Task: among 11 crystals of space group I4/mmm, find one with a bulk modulus of 193.35 GPa ± 5.00 GPa. Each candidate is calculated separately with SevenNet-l3i5 in SevenNet 0.13.0. Table: volume per atom of each candidate, from earlier calculations.

```
candidate   volume per atom (Å³)
Mn5CoPt2                   12.47
Zr5CN4                     12.48
Co2NiCu                    11.10
YSc2InN4                   12.84
FeNi2                      11.37
Co2Pt3Si10                 14.70
HfTi2C3                    11.12
CeGa2Ir2                   18.53
In2TeO2                    17.36
YSc2AlN4                   11.77
Hf3C2N                     12.32
```

Earlier results for crystals of space group I4/mmm show that those with a larger volume per atom mostly have a lower bulk modulus. This guides the choice of candidates.

We start with In2TeO2 and obtain 72.65 GPa.

Below the target. Next is YSc2AlN4, whose volume per atom is smaller at 11.77 Å³, with a result of 184.84 GPa.

From the last two results, a linear estimate puts the target near a volume per atom of 11.35 Å³. The next candidate is therefore FeNi2, with 11.37 Å³. It gives 222.09 GPa.

After three runs, the search ends without a match. The results so far and the search rule place the wanted volume per atom between 11.37 Å³ and 11.77 Å³, but none of the untried candidates falls in that range. The closest result was that of YSc2AlN4, at 184.84 GPa.